One candidate at a time, PBEsol calculations in the unnamed code give the transverse speed of sound of 14 crystals that contain indium, until one reaches 3.03 km/s within 0.06 km/s.

The mean nearest-neighbour distance of each candidate is known from earlier calculations:

<table>
<tr><th>candidate</th><th>structure</th><th>mean nearest-neighbour distance (Å)</th></tr>
<tr><td>ScInN2</td><td>Cm</td><td>2.11</td></tr>
<tr><td>In4AsP3</td><td>Amm2</td><td>2.56</td></tr>
<tr><td>Mg2InAgS4</td><td>I-42m</td><td>2.46</td></tr>
<tr><td>Al3Ga2InP6</td><td>P3m1</td><td>2.38</td></tr>
<tr><td>In3BN4</td><td>P-43m</td><td>1.83</td></tr>
<tr><td>MgIn4CdO8</td><td>F-43m</td><td>2.13</td></tr>
<tr><td>NbMnInCo</td><td>F-43m</td><td>2.63</td></tr>
<tr><td>InAs</td><td>zinc blende</td><td>2.64</td></tr>
<tr><td>Al2InAs2P</td><td>I-4m2</td><td>2.46</td></tr>
<tr><td>Ga2InAsN2</td><td>P3m1</td><td>2.10</td></tr>
<tr><td>InCdSbS</td><td>R3m</td><td>2.61</td></tr>
<tr><td>AlGaIn3As5</td><td>Cm</td><td>2.51</td></tr>
<tr><td>AlIn5N6</td><td>P3m1</td><td>2.08</td></tr>
<tr><td>InAgTeSe</td><td>P1</td><td>2.77</td></tr>
</table>

In crystals that contain indium, earlier results link a larger mean nearest-neighbour distance mostly to a lower transverse speed of sound. This trend guides which candidate comes next.

The transverse speed of sound of AlGaIn3As5, the first candidate, comes out as 2.45 km/s. The result is too low. Next is MgIn4CdO8, whose mean nearest-neighbour distance is smaller (2.13 Å), giving 2.82 km/s. A linear estimate from the last two results gives a mean nearest-neighbour distance of about 1.91 Å. The closest remaining candidate, In3BN4 at 1.83 Å, yields 3.40 km/s. The last two results, joined by a straight line, point to a mean nearest-neighbour distance of about 2.02 Å. The nearest candidate left is AlIn5N6 (2.08 Å), which gives 2.99 km/s. This is within tolerance of the target, 3.03 km/s, so this crystal is the one sought. The search took four runs.